Screening crystals of three elements by elastic constant C44

Calculations with SevenNet, using SevenNet-l3i5, are performed candidate by candidate in order to find which of 12 crystals of three elements has an elastic constant C44 of 157.3 GPa, within 3.0 GPa. For each candidate the volume per atom has been computed before, and the results are set out here.

| candidate | volume per atom (Å³) |
|---|---|
| TaCrC2 (R-3m) | 9.9 |
| TiNiGe (half-Heusler) | 14.8 |
| In2AsN (P-4m2) | 21.5 |
| TaVO4 (I-4m2) | 12.8 |
| LiBSe2 (P3m1) | 18.2 |
| Hg7SeS6 (R3m) | 27.6 |
| ZnPbSe2 (R-3m) | 24.2 |
| TaAl10W (P312) | 15.7 |
| NiRuSi4 (R-3m) | 14.3 |
| Mo3SiC2 (P6_3/mmc) | 12.1 |
| TiTaRu2 (P4/mmm) | 15.3 |
| V2FeRu (P4/mmm) | 12.8 |

Among crystals of three elements, a larger volume per atom has generally gone together with a lower elastic constant C44 in earlier results. The search makes use of this.

For NiRuSi4, the first crystal calculated, the elastic constant C44 is 8.6 GPa.

This is too low, so a crystal with a smaller volume per atom is taken next: TaCrC2, whose volume per atom is 9.9 Å³. It gives 158.1 GPa.

This is the crystal that was sought, and the search ends after two runs.